In this exercise I search 15 crystals that contain nickel for a mean nearest-neighbour distance of 2.5025 Å, within 0.0300 Å, calculating one candidate at a time with PET-OMat-S in UPET. Below is the mean atomic mass of all candidates, known before the search.

```json
[
  {"candidate": "Hf2Ni8AsP3 (Amm2)", "mean atomic mass (u)": 71.03},
  {"candidate": "Ba2NiB6O12 (R-3)", "mean atomic mass (u)": 28.10},
  {"candidate": "MgCo4NiO8 (F-43m)", "mean atomic mass (u)": 31.91},
  {"candidate": "Al4Ni2AgRh (P4/mmm)", "mean atomic mass (u)": 54.51},
  {"candidate": "NiRuSi2 (P4mm)", "mean atomic mass (u)": 53.98},
  {"candidate": "Ni3PdSiGe (Pmma)", "mean atomic mass (u)": 63.87},
  {"candidate": "Y2NiO4 (I4/mmm)", "mean atomic mass (u)": 42.93},
  {"candidate": "Ni2SbBr (P-4m2)", "mean atomic mass (u)": 79.76},
  {"candidate": "GdCo2Ni3 (Cmmm)", "mean atomic mass (u)": 75.20},
  {"candidate": "NiCuSb2 (P-3m1)", "mean atomic mass (u)": 91.44},
  {"candidate": "Fe2Co2Ni (I4mm)", "mean atomic mass (u)": 57.65},
  {"candidate": "In3Ni2Cu3Pd4 (P3m1)", "mean atomic mass (u)": 89.85},
  {"candidate": "NiS (rock salt)", "mean atomic mass (u)": 45.38},
  {"candidate": "CaCoNiSi2 (I-4m2)", "mean atomic mass (u)": 42.77},
  {"candidate": "LiAl3Ni12 (P4/mmm)", "mean atomic mass (u)": 49.51}
]
```

I choose the candidates using a trend from earlier results: among crystals that contain nickel, the mean nearest-neighbour distance is mostly larger where the mean atomic mass is higher.

1. The first candidate is CaCoNiSi2, and its mean nearest-neighbour distance comes out as 2.4461 Å.
2. I need a higher value, so I go to a crystal with a higher mean atomic mass. For NiS, with 45.38 u, I get 2.3632 Å.
3. This does not follow the rule of thumb: the result for NiS is further from the target. So mean atomic mass is not everything, and the search goes on. Since the value is too low, I move to Al4Ni2AgRh, whose mean atomic mass is higher at 54.51 u. The result is 2.5798 Å.
4. The last two results, joined by a straight line, point to a mean atomic mass of about 51.25 u. I pick LiAl3Ni12, the nearest remaining candidate with 49.51 u, which gives 2.4960 Å.

That fits 2.5025 Å within the tolerance, and the search ends after four runs.